For GeC (P6_3mc), which biaxial strain in the (0001) plane gives a density of 5.76 g/cm³? Within 0.02 g/cm³ is close enough. Calculations with GFN1-xTB in tblite will tell. Only a fixed set of settings is allowed: -2, -1, 0, +1 and +2 %.

At 0 %, the starting point, the value is 5.66 g/cm³. So far the value is too low. Since stretching a crystal usually lowers its density, the search moves to -2 %. The result is 5.84 g/cm³. A straight line through the last two runs reaches the target at about -1.1 %. The nearest setting available is -1 %. It gives 5.75 g/cm³. This meets the target of 5.76 g/cm³. We stop here.